The question is at which biaxial strain in the (001) plane the density of W2MoSi3Ge3 (I4mm) reaches 9.881 g/cm³, within 0.030 g/cm³. I answer it with revTPSS calculations in VASP 6.6.1. I can run the calculations at -2, -1, 0, +1 and +2 % and at no other settings.

At −1 %, the first run comes out at 10.202 g/cm³. At this point the result is too high, and stretching a crystal usually lowers its density. That points to +1 %, and the run there gives 9.889 g/cm³. The run at +1 % gives 9.889 g/cm³, close enough to 9.881 g/cm³. I need two runs to get there.